We have 9 crystals of space group C222_1 that contain oxygen and want one with a minimum direct gap of 9.3 eV, allowing 0.1 eV. Calculations with HSE06@PBE in GPAW 26.7.0 are made for one candidate at a time. We did not relax the structures with the same method: that step had already been done with PBE. We start from the mean atomic mass of the candidates, known in advance and given in the following table.

<table>
<tr><th>candidate</th><th>mean atomic mass (u)</th></tr>
<tr><td>CO2</td><td>15</td></tr>
<tr><td>SiO2</td><td>20</td></tr>
<tr><td>Li2AlGaO4</td><td>22</td></tr>
<tr><td>SiPbO4</td><td>50</td></tr>
<tr><td>GeO2</td><td>35</td></tr>
<tr><td>SnSiO4</td><td>35</td></tr>
<tr><td>Li2CdSiO4</td><td>27</td></tr>
<tr><td>GaPO4</td><td>27</td></tr>
<tr><td>SnO2</td><td>50</td></tr>
</table>

Among crystals of space group C222_1 that contain oxygen, a higher mean atomic mass has mostly gone together with a smaller minimum direct gap in earlier results, and this guides our choice.

First we calculate SnO2 and find 3.7 eV.

The result is below the target. We therefore try CO2, with a lower mean atomic mass of 15 u, and obtain 9.3 eV.

This crystal meets the requirement, which completes the search.